## Pressure as a control on the lattice parameter b of W4MoC5 (Cm)

We sought the pressure at which the lattice parameter b of W4MoC5 (Cm) reached 2.8818 Å to within 0.0050 Å, using r2SCAN calculations in VASP 6.6.1. Only the settings 0, 5, 10 and 20 GPa were accessible to the calculations.

At 0 GPa, the first result was 2.9163 Å. So far the value had been too high. As pressure usually shortens the lattice parameters, the search continued at 5 GPa, where the result was 2.9031 Å. A linear estimate from the last two runs put the target near 13.1 GPa, so we ran at 10 GPa, the closest setting available. It gave 2.8906 Å. The previous step fell short, so 20 GPa, further along, came next. It gave 2.8675 Å. The search ended without a match. 10 GPa and 20 GPa were adjacent settings whose results bracketed 2.8818 Å, yet both fell outside the tolerance. 10 GPa came closest with 2.8906 Å. Linear interpolation put the target at roughly 13.8 GPa.